For Ba3ZrTi2O9 (P4/mmm), the shear strain between [100] and [001] is changed until the minimum direct gap comes to 1.918 eV, within 0.007 eV. Method: PBEsol. Program: the unnamed code. Runs are available only at 0, +1.5, +3 and +4.5 %.

First run: 0 %, giving 1.948 eV. The first run used the setting at the end of the range, and its value was too high. Only settings on one side remain. The next run uses +3 % and gives 1.864 eV. A straight line through the two latest runs meets the target at about +1.1 %. At +1.5 %, the nearest setting, the run gives 1.914 eV. This meets the target of 1.918 eV. No further runs.